The question is at which biaxial strain in the (100) plane the strain normal to the plane of TiO2 (P4_2/mnm) reaches 1.4 %, within 0.3 %. I answered it with rigid-ion Morse calculations in LAMMPS. We can only run the calculations at -3, -1.5, +1.5 and +3 %.

Starting at +3 % gives −2.6 %.

The value so far is too low. Since a crystal that is stretched in a plane usually gets thinner across it, the next run was +1.5 %, which gave −1.3 %.

From a straight line through the last two points, the target falls at about −1.6 %. At −1.5 %, the nearest setting, the result is 1.4 %.

The result is within the tolerance. The search is finished after three runs.

All runs described above are listed below in the order they were made.

| strain (%) | normal strain (%) |
|---|---|
| 3 | −2.6 |
| 1.5 | −1.3 |
| −1.5 | 1.4 |